We want the share of Ga replaced by Al at which GaInO3 (P6_3/mmc) has a lattice parameter c of 12.041 Å, to within 0.002 Å. To find it we run PBEsol in the unnamed code at several settings. The setup allows runs at 0, 7.14, 12.5 and 25 % and at nothing in between.

The first run, at 25 %, gives 12.013 Å. Because the first run already used an extreme setting and its value was too low, the search can only move in one direction. We tried 7.14 % next, which gives 12.041 Å. That is within the tolerance, so the search ends here.